The question is at which share of Ti replaced by Hf the lattice parameter a of Ba2SrTi3O9 (Cmmm) reaches 5.59 Å, within 0.01 Å. We answer it with PBEsol calculations in VASP. No settings other than 0, 33.3, 66.7 and 100 % can be used for a run.

We begin with 100 %, which yields 5.84 Å.

Because the opening run was made at an extreme setting and already gave a value that is too high, the search can only move in one direction. We continue with 33.3 %, which yields 5.67 Å.

Drawing a straight line through the last two results, we expect the target near 2 %. The closest setting we can use is 0 %. It gives 5.59 Å.

The result is within the tolerance, which completes the search. In total we made three runs.